Exercise: which of 9 crystals that contain boron has a minimum direct gap of 3.04 eV, within 0.07 eV? The minimum direct gap is calculated with PBE0@PBE in GPAW 26.7.0, one candidate at a time. Before these calculations, the crystal structures were relaxed with r2SCAN+rVV10.

For each candidate, the mean atomic mass is given:

| candidate | mean atomic mass (u) |
|---|---|
| AlBN2 (Aem2) | 16 |
| GaBN2 (Pmm2) | 27 |
| InBN2 (P-62m) | 38 |
| AlBN2 (Pmma) | 16 |
| B2O3 (R-3c) | 14 |
| InBN2 (Aem2) | 38 |
| GaBN2 (Pmma) | 27 |
| AlB2N3 (Fmm2) | 15 |
| GaBN2 (P-62m) | 27 |

Earlier results for crystals that contain boron show mean atomic mass and minimum direct gap mostly moving in opposite directions: a higher mean atomic mass, a smaller minimum direct gap. The next candidate is chosen accordingly.

1. First, GaBN2 (Pmm2). Its minimum direct gap comes out as 4.45 eV.
2. To bring the value down, we choose a higher mean atomic mass. InBN2 (P-62m) has 38 u and gives 3.04 eV.

This is the one looked for. It agrees with 3.04 eV within the tolerance.